At which biaxial strain in the (001) plane does the mean nearest-neighbour distance of AlAs (zinc blende) come to 2.4537 Å, within 0.0010 Å? I answered this with LAK calculations in VASP. The available settings are -3, -2, -1 and 0 %. No runs are possible between or beyond these values.

My first run was at 0 %. It gave 2.4819 Å. The current value is too high. Stretching a crystal usually moves its atoms apart, so I chose -2 % as the next setting. It gave 2.4633 Å. Drawing a straight line through the last two results, I expected the target near -3.0 %. The closest setting I could use was -3 %, which gave 2.4542 Å. Since this lies within the tolerance, no further runs were needed. The search took three runs in total.